The task is to find the biaxial strain in the (0001) plane that brings the effective hole mass of In8TeSe6S (R3m) to 0.25 mₑ, within 0.01 mₑ. Each run is a calculation with PBE+D3(BJ) in the unnamed code. The allowed settings are -3, -2, -1 and 0 %, and no others.

Start with a run at 0 %. This gives 0.13 mₑ. A first result below the target at the outermost setting leaves only one direction open. The search therefore turns to -1 % and finds 0.17 mₑ. A straight line through the last two runs reaches the target at about -3.0 %. The nearest available setting is -3 %. It gives 0.24 mₑ. This lies within the tolerance, so we are done.